# Finding the biaxial strain in its plane that gives MoO3 (single layer) a chosen electron affinity

We seek the biaxial strain in its plane at which MoO3 (single layer) has an electron affinity of 6.76 eV, to within 0.02 eV, and we use PBE in Quantum ESPRESSO to find it. Our calculations admit no settings other than -1.6, -0.8, 0, +0.8 and +1.6 %.

At 0 %, the starting point, the calculation yields 6.58 eV.

The result lies below the target. Since a single run does not show the direction, we try −0.8 % next and obtain 6.66 eV.

A straight line through the last two runs reaches the target at about −1.80 %. The nearest available setting is −1.6 %, and it gives 6.75 eV.

With this value inside the tolerance, the search stops. It takes three runs in all.

All runs from the preceding discussion appear in the table below in the order of their execution.

| strain (%) | electron affinity (eV) |
|---|---|
| 0 | 6.58 |
| −0.8 | 6.66 |
| −1.6 | 6.75 |